The question is at which share of S replaced by Se the formation energy of SnS2 (Fd-3m) comes to -0.348 eV/atom, within 0.008 eV/atom. It was answered by calculations with rev-vdW-DF2 using VASP 6.6.1. Results can be obtained at 0, 25, 62.5, 87.5 and 100 %, and at no other settings.

The calculation at 25 %, the first of the series, gave -0.484 eV/atom. As the value was too low and the direction of change was not yet known, a second run was made at 87.5 %. It gave -0.369 eV/atom.

By a linear estimate, the target is reached at about 99 %. The run at the nearest setting, 100 %, yielded -0.349 eV/atom. This lies within the tolerance, and the search was ended after three runs.